**Effective electron mass as a selection criterion for crystals that contain tellurium**

Among 15 crystals that contain tellurium we look for a crystal whose effective electron mass is 0.23 mₑ to within 0.02 mₑ. Each candidate is calculated separately with PBE+D3(BJ), using GPAW. Structural relaxation preceded the calculations and was done with PBEsol. The table below gives the band gap of every candidate, taken from earlier calculations.

\begin{tabular}{lr}
\hline
candidate & band gap (eV) \\
\hline
Zn6TeSe3S2 (Cm) & 1.22 \\
Al7Te10 (R32) & 1.46 \\
Mg2Cd2TeSe3 (P3m1) & 1.00 \\
Zn10TeSe8S (Cm) & 1.02 \\
Zn3CdTe3Se (P3m1) & 0.31 \\
Bi2TeO6 (R-3) & 2.76 \\
MgZnCd2Te4 (Cm) & 1.13 \\
Mg3TeS2 (P31m) & 2.21 \\
In4TeSeS2 (Pm) & 0.53 \\
Be2Cd2TeSe3 (P3m1) & 1.19 \\
Mg2HgTe3 (P3m1) & 0.71 \\
Zn2Cd2TeSe3 (P3m1) & 0.61 \\
MgZnHgTe3 (P3m1) & 0.57 \\
BeTe (wurtzite) & 2.95 \\
MgZn3Te4 (I-42m) & 1.53 \\
\hline
\end{tabular}

Earlier results for crystals that contain tellurium show that those with a larger band gap mostly have a larger effective electron mass. This guides the choice of candidates. The search begins with Zn6TeSe3S2, and the result is 0.12 mₑ. Since the value falls short of the target, we turn to a crystal with a larger band gap, MgZn3Te4 (1.53 eV). Its result is 0.11 mₑ. The result for MgZn3Te4 does not follow the rule of thumb, since it is further from the target. The band gap is only part of the picture, and the search goes on. A candidate with a larger band gap should bring the value up. The next one is Bi2TeO6, whose band gap is 2.76 eV, and it gives 0.63 mₑ. The last value is too high. Choosing a smaller band gap leads to Mg3TeS2, with a band gap of 2.21 eV, which gives 0.24 mₑ. The search ends here after four runs: this crystal meets the target.